For MgAlGaSe4 (I-4), the pressure is varied until the volume per atom is 24.749 Å³ within 0.100 Å³. All runs use r2SCAN in the unnamed plane-wave code. No settings other than 0, 1, 2 and 4 GPa are available for runs.

The first run, at 0 GPa, gives 25.622 Å³.

The current value is too high. It is known that pressure lowers the volume per atom. The next setting is therefore 2 GPa, giving 24.428 Å³.

A linear estimate through the last two results gives about 1.5 GPa. Nearest available is 1 GPa: 24.988 Å³.

No available setting gives 24.749 Å³ within the tolerance. It falls between the results for 1 GPa and 2 GPa, and the closer of these is 1 GPa, with 24.988 Å³. Linear interpolation suggests about 1.4 GPa.

The table below gives every run in order of execution.

| pressure (GPa) | volume per atom (Å³) |
|---|---|
| 0 | 25.622 |
| 2 | 24.428 |
| 1 | 24.988 |